**Picking a crystal by its elastic constant C33 from crystals that contain copper**

Which of 14 crystals that contain copper has an elastic constant C33 of 230 GPa, within 6 GPa? We calculate the elastic constant C33 for one candidate at a time, with EAM in LAMMPS 22 Jul 2025.

From earlier calculations we already know the volume per atom for each candidate:

| candidate | volume per atom (Å³) |
|---|---|
| CoCu2Ag (R3m) | 13.3 |
| CoCu2Ag (R-3m) | 13.4 |
| Cu2Ag3 (P4/nmm) | 15.3 |
| Al3Cu5 (P-6m2) | 14.5 |
| Co3Cu4Pt (P3m1) | 11.8 |
| Cu3Au5 (I4/mmm) | 14.6 |
| Al6CuAg (P4/mmm) | 16.1 |
| CuAg3 (I4/mmm) | 16.0 |
| CoNi2Cu (R3m) | 11.2 |
| Co3Ni2Cu3 (P-6m2) | 12.6 |
| Fe4CoNi2Cu (P4/mmm) | 11.5 |
| CoNiCu2 (I-4m2) | 11.4 |
| Cu2AgPt (I-4m2) | 13.6 |
| Al7Co2Ni2Cu4 (P3m1) | 15.1 |

We can use a trend from earlier results: in crystals that contain copper, a larger volume per atom usually comes with a lower elastic constant C33.

Candidate one is Al6CuAg, and its elastic constant C33 is 141 GPa. Since the value is too low, the next candidate has a smaller volume per atom: Cu2AgPt with 13.6 Å³, giving 181 GPa. Too low. We pick a crystal with a smaller volume per atom, Co3Cu4Pt (11.8 Å³), and get 262 GPa. A straight line through the last two results puts the target at a volume per atom of about 12.5 Å³. Of the crystals left, Co3Ni2Cu3 (12.6 Å³) comes nearest, and it gives 278 GPa. Co3Ni2Cu3 does not follow the rule of thumb, since its result is further from the target. So volume per atom is only a rough guide, and the search continues. Since the value is too high, the next candidate has a larger volume per atom: CoCu2Ag (R-3m) with 13.4 Å³, giving 226 GPa. This crystal meets the target within the tolerance, and the search ends after five runs.